The question is which strain along [001] under uniaxial stress brings the band gap of SiGeS4 (I-4) to 2.269 eV, within 0.005 eV. Each run uses PBE in Quantum ESPRESSO 7.5. Available settings for runs: -1.5, 0, +1.5 and +3 %, and none in between.

At 0 %, the result is 2.339 eV. That is too high, and one run does not show which way to go. A second run at +1.5 % gives 2.307 eV. The last two runs, joined by a straight line, point to about +3.3 %. +3 % is the closest available and gives 2.271 eV. That is close enough to 2.269 eV, within tolerance, so no further run is made.